**Determination of the pressure at which H4CSN2 (Pnma) attains a prescribed volume per atom**

It is asked at which pressure the volume per atom of H4CSN2 (Pnma) reaches 9.43 Å³, within 0.10 Å³. The question is answered by calculations with r2SCAN+D4 in the unnamed code. The settings open to calculation are restricted to 0, 2, 4, 6 and 8 GPa.

A value of 10.57 Å³ results from the first run, at 0 GPa. The value obtained so far is too high. Since pressure lowers the volume per atom, the next run is made at 2 GPa, which gives 9.36 Å³.

The deviation from the target of 9.43 Å³ is within the tolerance, so the search stops here, after two runs in all. If the runs are interpolated, exactly 9.43 Å³ corresponds to about 1.88 GPa.